## Strain normal to the plane of CoNi4Cu5 (P-6m2) against biaxial strain in the (0001) plane, aiming for a target value

This search looks for the biaxial strain in the (0001) plane giving CoNi4Cu5 (P-6m2) a strain normal to the plane of -1.08 %, with a tolerance of 0.20 %. Each run is a PBEsol calculation in VASP 6.6.1. We can run at -3, -1.5, +1.5 and +3 % and at no other settings.

First run at -3 %: 1.86 %. Because a crystal that is stretched in a plane usually gets thinner across it, and the current value is too high, -1.5 % is the setting to try next. It gives 0.94 %.

On a straight line through the last two results, the target would lie at about +1.8 %. The nearest setting to hand is +1.5 %. It gives -0.95 %. That is near enough to -1.08 %. Search finished after three runs.